**Search over biaxial strain in the (0001) plane for a target Fermi velocity of TiTe2 (CdI2 type)**

The question addressed is at which biaxial strain in the (0001) plane the Fermi velocity of TiTe2 (CdI2 type) reaches 4.440 ×10⁵ m/s, within 0.020 ×10⁵ m/s. This is answered by r2SCAN+D3(BJ) calculations in VASP. Calculations can be carried out only at the following settings: -2.4, -1.6, -0.8 and 0 %.

A first run was made at -0.8 %, giving 4.171 ×10⁵ m/s. A second run at 0 % was needed, because the value was too low and one run alone gives no direction. It yielded 4.054 ×10⁵ m/s. According to a straight line through the last two points, the target lies at about -2.64 %. A run at the nearest setting, -2.4 %, yielded 4.438 ×10⁵ m/s. The tolerance is met, so the search is ended here.